Finding the share of Hf replaced by Zr that gives HfO2 (P2_1/c) a chosen maximum zone-centre vibration frequency

The question here is at which share of Hf replaced by Zr the maximum zone-centre vibration frequency of HfO2 (P2_1/c) comes to 741.7 cm⁻¹, to within 0.7 cm⁻¹. Calculations with PBEsol in the unnamed plane-wave code are used to find it. Only the following settings can be computed: 0, 25, 50 and 75 %.

The first run, at 50 %, gives 746.2 cm⁻¹. The result exceeds the target, and we do not yet know which way to go. So we try 25 %, where the value is 751.1 cm⁻¹.

A straight line through the last two runs reaches the target at about 73 %. The nearest setting available is 75 %, which gives 741.4 cm⁻¹. With 741.4 cm⁻¹ at 75 %, the target of 741.7 cm⁻¹ is met. This took three runs in all.